Searching films with (10-11) faces that contain boron for a target density of states near the Fermi level

Target: a density of states near the Fermi level of 0.331 states/eV per atom ± 0.007 states/eV per atom, among 11 films with (10-11) faces that contain boron. Each density of states near the Fermi level is calculated individually with PBEsol in the unnamed code.

The mean nearest-neighbour distance of each candidate is known from earlier calculations:

| candidate | crystal structure | film | mean nearest-neighbour distance (Å) |
|---|---|---|---|
| TaVB4(10-11) | – | 8 Å, Ta at the surface | 1.877 |
| HfVB4(10-11) | – | 8 Å, Hf at the surface | 1.886 |
| Hf5V2B14(10-11) | – | 15 Å, V at the surface | 1.990 |
| Mg3Au2B10(10-11) | – | 11 Å, Au at the surface | 1.923 |
| Zr2TaB6(10-11) | – | 13 Å, Ta at the surface | 2.010 |
| ZrB2(10-11) | P6/mmm | 6.5 Å | 1.993 |
| HfB2(10-11) | P6/mmm | 19.2 Å | 2.015 |
| TiB2(10-11) | P6/mmm | 10.1 Å | 1.917 |
| MgB2(10-11) | P6/mmm | 12.7 Å | 1.950 |
| CrB2(10-11) | P6/mmm | 7.7 Å | 1.834 |
| Zr2Hf5B14(10-11) | – | 15 Å, Zr at the surface | 2.008 |

The choice of candidate follows a trend seen in earlier results for films with (10-11) faces that contain boron: a larger mean nearest-neighbour distance mostly comes with a lower density of states near the Fermi level.

The first candidate is Hf5V2B14(10-11), with a density of states near the Fermi level of 0.212 states/eV per atom. Too low. The next candidate, Mg3Au2B10(10-11), has a smaller mean nearest-neighbour distance of 1.923 Å and gives 0.175 states/eV per atom. Contrary to the rule of thumb, Mg3Au2B10(10-11) moved the result away from the target. The mean nearest-neighbour distance alone does not decide. Since the value is too low, we choose CrB2(10-11), whose mean nearest-neighbour distance is smaller at 1.834 Å. The result is 0.592 states/eV per atom. The last two results, on a straight line, reach the target at a mean nearest-neighbour distance of about 1.890 Å. We take HfVB4(10-11) (1.886 Å), the nearest remaining, and get 0.336 states/eV per atom. It is the crystal that was looked for, found after four runs.